### Locating a crystal with a given isotopically pure lattice thermal conductivity at 300 K among crystals that contain arsenic

Using the unnamed code with PBEsol, we calculate the isotopically pure lattice thermal conductivity at 300 K of 12 crystals that contain arsenic, one at a time, looking for a value of 10.59 W/(m K) within 0.50 W/(m K).

For each candidate the transverse speed of sound is known from earlier work, and the values are shown below.

| candidate | transverse speed of sound (km/s) |
|---|---|
| CdGeAs2 (I-42d) | 2.27 |
| AlGaBiAs (P3m1) | 2.08 |
| In5SbAs3P (R3m) | 2.12 |
| GaAlAs2 (P-4m2) | 3.02 |
| AlIn5As2P4 (P3m1) | 2.50 |
| GaIn2SbAs2 (I-4m2) | 2.15 |
| Ga2In3As5 (Imm2) | 2.39 |
| AlIn5Sb3As3 (P3m1) | 2.07 |
| Ga2In2Bi3As (Pmm2) | 1.61 |
| Ga5InAs6 (P3m1) | 2.64 |
| AlIn2SbAs2 (Cm) | 2.29 |
| In3SbAsP (P3m1) | 2.13 |

In earlier results for crystals that contain arsenic, crystals with a higher transverse speed of sound have usually had a higher isotopically pure lattice thermal conductivity at 300 K. The search makes use of this trend. For Ga2In3As5, the first candidate, the calculated isotopically pure lattice thermal conductivity at 300 K is 13.49 W/(m K). Too high. A lower transverse speed of sound should help, so CdGeAs2 is next, with a transverse speed of sound of 2.27 km/s. It gives 6.54 W/(m K). A straight line through the last two results puts the target at a transverse speed of sound of about 2.34 km/s. Of the remaining candidates, AlIn2SbAs2 comes nearest (2.29 km/s), and it gives 10.93 W/(m K). This is the crystal we were looking for, so the search stops here.